The question is at which biaxial strain in the (11-20) plane the volume per atom of Sr6Li2SbAsO12 (R-3) reaches 14.302 Å³, within 0.030 Å³. Calculations with PET-OMat-S in UPET answer it. No runs can be made at settings other than -1.6, -0.8, 0, +0.8 and +1.6 %.

At 0 %, the first run gives 14.005 Å³. The current value is too low. It is known that stretching a crystal usually gives it more volume. The next setting is chosen on that basis. The run uses +1.6 %. It gives 14.309 Å³. The condition is fulfilled. No further runs are needed. Interpolating between the runs gives about +1.563 % for exactly 14.302 Å³.